Our question: which of 10 films that contain indium has an electron affinity of 3.79 eV, within 0.04 eV? We calculate the electron affinity for one candidate at a time, with r2SCAN in the unnamed code.

We already know the band gap of every candidate from earlier calculations. Here they are.

```
candidate          crystal structure    film  band gap (eV)
Al2GaIn2P5(11-20)                R3m   6.0 Å            0.9
InCdSbS(11-20)                   R3m   6.6 Å            1.4
AlGa2In2P5(010)                   Cm   7.9 Å            1.6
ScInO3(11-20)                    R3c   5.5 Å            2.5
AlInBiAs(11-20)                  R3m  11.2 Å            0.7
GaIn2AsP2(010)                    Cc  12.3 Å            1.4
Ga3In3Sb2As4(010)                 Cm   6.4 Å            0.3
AlInP2(010)                   Pmc2_1  13.8 Å            1.7
AlIn2BN4(100)                    I-4  11.4 Å            0.4
Mg2InCuS4(100)                 I-42m   8.4 Å            1.4
```

For films that contain indium, past results show a trend. When the band gap is larger, the electron affinity is mostly smaller. We let this guide the search. Candidate one is InCdSbS(11-20), with a result of 3.89 eV. Since the value exceeds the target, the next candidate should have a larger band gap. This is AlGa2In2P5(010), at 1.6 eV, which yields 4.00 eV. The result for AlGa2In2P5(010) moved away from the target. This goes against the rule of thumb. So the band gap is not all that counts. We carry on. Since the value exceeds the target, the next candidate should have a larger band gap. This is AlInP2(010), at 1.7 eV, which yields 3.81 eV. This crystal meets the target, 3.79 eV, and we stop after three runs.